Calculations with PBEsol in the unnamed plane-wave code are used to locate the share of Te replaced by Se at which the bulk modulus of ZnBe2CdTe4 (Cm) reaches 51.6 GPa to within 0.8 GPa. Runs are limited to 0, 25, 50, 75 and 100 %, and no intermediate settings are available.

The initial calculation at 25 % yields 55.4 GPa.

Because this is above the target and one run cannot show the trend, a second run at 0 % is needed. It yields 51.9 GPa. With this, the target of 51.6 GPa is met within the tolerance, and the search stops here.